# The strain along [010] under uniaxial stress that gives SiGe7 (Amm2) a chosen mean nearest-neighbour distance

At what strain along [010] under uniaxial stress does SiGe7 (Amm2) have a mean nearest-neighbour distance of 2.486 Å, within 0.001 Å? GFN1-xTB runs in tblite are used to find out. Runs are possible only at -1, 0, +1 and +2 %.

Run one: 0 %, giving 2.491 Å. Current value: too high. It is known that stretching a crystal usually moves its atoms apart. Accordingly, -1 % comes next and gives 2.484 Å. Between -1 % and 0 %, two neighbouring settings, the result passes 2.486 Å. Neither is close enough. -1 % is nearest, with 2.484 Å. By a straight line, the target would be reached at about -0.7 %.